Which strain along [010] under uniaxial stress gives ZnCdW2O8 (P2) a band gap of 2.784 eV? A deviation of up to 0.005 eV is accepted. The band gap is calculated with LDA in VASP 6.6.1. The choice of setting is limited to -3, -1.5, 0, +1.5 and +3 %.

A first calculation at 0 % gives 2.815 eV.

The result lies above the target. Which way to move is not yet clear, so a second run follows at +1.5 %. It gives 2.782 eV. This meets the target, 2.784 eV, within the tolerance. The search took two runs.